The aim is to find, among 10 crystals of three elements, one with a minimum direct gap of 0.8 eV within 0.1 eV. Candidates are calculated one at a time with MS2 in VASP. Structural relaxation had been carried out earlier with PBEsol, not with the method of these calculations. Each candidate's mean atomic mass is known beforehand and given in the table.

\begin{tabular}{lrr}
\hline
candidate & structure & mean atomic mass (u) \\
\hline
ScAgS2 & R3m & 54 \\
BC2N & Pmm2 & 12 \\
VAlO4 & I4\_1/a & 24 \\
AlBN2 & P3m1 & 16 \\
TlTcO4 & I4\_1/a & 61 \\
Sc4InN5 & I4/m & 36 \\
ZrHfO4 & P2\_1/m & 56 \\
LuY2N3 & P-3m1 & 66 \\
Si3GeO8 & C2 & 24 \\
Ge2SiN4 & P2\_1/m & 33 \\
\hline
\end{tabular}

Previous calculations on crystals of three elements show a tendency for the minimum direct gap to be smaller when the mean atomic mass is higher, and this informs the selection.

Starting with Sc4InN5, the result is 1.7 eV. The value lies above the target. The next candidate has a higher mean atomic mass: ScAgS2, at 54 u, which gives 2.3 eV. The result for ScAgS2 does not follow the rule of thumb and lies further from the target. Factors other than the mean atomic mass must matter, so the search is continued. As the value is above the target, LuY2N3 is tried next, having a higher mean atomic mass (66 u). It yields 0.8 eV. With the target at 0.8 eV, this result is close enough, and the search concludes with this crystal.